The question is at which pressure the lattice parameter a of GeSn2Pb3 (P3m1) reaches 4.500 Å, within 0.010 Å. This can be answered with calculations using PET-OMat-S in UPET. Only the following settings can be run: 0, 2, 4 and 6 GPa.

I started at 0 GPa, which gives 4.725 Å. So far the result is too high, and because pressure usually shortens the lattice parameters, the search moves to 2 GPa. That run gives 4.634 Å.

The result moved toward the target but did not reach it. A run further along, at 4 GPa, gives 4.560 Å. Drawing a straight line through the last two points puts the target near 5.6 GPa. I used 6 GPa, the closest available setting, and got 4.496 Å. That counts as a match for the target, and the search is finished after four runs.